I want the biaxial strain in the (100) plane at which Co5Pd2 (C2/m) has a mean nearest-neighbour distance of 2.46 Å, to within 0.01 Å. To find it, I run MACE-MPA-0 calculations in MACE. Only the following settings can be computed: -1.5, 0, +1.5 and +3 %.

At 0 % I obtain 2.48 Å.

So far the value is too high. From physics, stretching a crystal usually moves its atoms apart. I therefore continue with -1.5 %, and the result is 2.46 Å.

That is close enough to the target of 2.46 Å, and I stop.